This page records a search among 12 crystals of space group I4/mmm for a Drude plasma energy of 10.182 eV (tolerance 0.200 eV). Calculations were done one by one with PBEsol in VASP. I collected the Fermi velocity of the candidates from earlier calculations in this table:

```
candidate,mean Fermi velocity (×10⁵ m/s)
ScCu2,5.0
NbAu2,3.4
AlRe2,4.9
CuPt2,3.5
TiRu3,3.5
AuPd3,2.5
MnAu2,8.0
Ti3Ag,2.0
NbGa3,3.5
Al3Ag,13.3
AgSn3,10.2
TiAu2,2.0
```

Among crystals of space group I4/mmm, a higher Fermi velocity has mostly gone with a higher Drude plasma energy in earlier results, so I let that guide which candidate to try.

I started with MnAu2, which gives 6.442 eV. Below the target, so I went to a higher Fermi velocity. Al3Ag (13.3 ×10⁵ m/s) gives 10.141 eV. This crystal fits the target within the tolerance, and I stopped the search after two runs.